### TiWO5 (I4mm): setting the mean nearest-neighbour distance by varying the pressure

A mean nearest-neighbour distance of 1.82 Å, within 0.01 Å, is targeted for TiWO5 (I4mm) by varying the pressure. All runs were made in GPAW 26.7.0 with PBE. It should be kept in mind that calculations are possible at 0, 5, 10 and 20 GPa and at no other settings.

Starting at 0 GPa, the result is 1.86 Å. The value so far is too high. Since pressure usually brings the atoms closer together, the next run uses 5 GPa, which gives 1.84 Å. A straight line through the last two runs reaches the target at about 10.0 GPa. The nearest available setting is 10 GPa, which gives 1.82 Å. The result is close enough to the target of 1.82 Å, and three runs were needed in total.